Mean nearest-neighbour distance among crystals that contain manganese

Which of 14 crystals that contain manganese has a mean nearest-neighbour distance of 2.6437 Å, within a tolerance of 0.0300 Å? To answer this, the mean nearest-neighbour distance is computed for each candidate in turn with MACE-MPA-0 in MACE 0.3.16.

The table below gives the mean atomic mass, known in advance, for every candidate.

| candidate | mean atomic mass (u) |
|---|---|
| Mn3Sn (P6_3/mmc) | 70.88 |
| MnAlFeAu (F-43m) | 83.68 |
| MnGa2FeF10 (C2/m) | 31.44 |
| YMn6Sn6 (P6/mmm) | 86.98 |
| MnPd (CsCl type) | 80.68 |
| Mn3GaN (Pm-3m) | 49.71 |
| MnP4 (P-1) | 35.77 |
| MnAl4Ni3 (P4/mmm) | 42.37 |
| MnGe3Se2S2 (Imm2) | 61.86 |
| MnGaNi2 (I4/mmm) | 60.51 |
| VMnSi4 (C2/m) | 36.37 |
| MnCd2Rh (Heusler) | 95.67 |
| MgMnTeSe (Cm) | 71.45 |
| MnFe5Co4 (P4/mmm) | 56.99 |

For crystals that contain manganese, the mean atomic mass and the mean nearest-neighbour distance have been found to rise together in most cases, which informs the selection of the next candidate.

The first candidate is VMnSi4, and its mean nearest-neighbour distance comes out at 2.4894 Å. Since the value falls short of the target, the search turns to a crystal with a higher mean atomic mass, namely Mn3GaN (49.71 u). The result is 2.0591 Å. The result for Mn3GaN moved away from the target, contrary to the rule of thumb, which shows that the mean atomic mass does not determine the outcome alone. The search continues nonetheless. As the result is too low, MnCd2Rh is chosen next, its mean atomic mass of 95.67 u being higher. It produces 2.8207 Å. A straight line through the last two results places the target at a mean atomic mass of about 84.99 u. Among the remaining candidates, MnAlFeAu comes nearest, with 83.68 u, and gives 2.6336 Å. The value lies within the tolerance of the target, and the crystal sought has been identified after four runs.